Search over biaxial strain in the (100) plane for a target strain normal to the plane of SnSiO4 (P2)

Runs with MACE-MPA-0 in MACE were carried out on SnSiO4 (P2) to find the biaxial strain in the (100) plane that gives a strain normal to the plane of −0.646 %, within 0.100 %. Calculations can be carried out only at the following settings: -2.4, -1.2, +1.2 and +2.4 %.

A first run was made at −1.2 %, giving 0.718 %. It is known that a crystal that is stretched in a plane usually gets thinner across it. As the current value is too high, +2.4 % is chosen for the next run, and a value of −1.189 % is obtained.

According to a straight line through the last two points, the target lies at about +1.4 %. A run at the nearest setting, +1.2 %, yielded −0.657 %. The value is accepted, since it falls within the tolerance of the target. The search ends after three runs.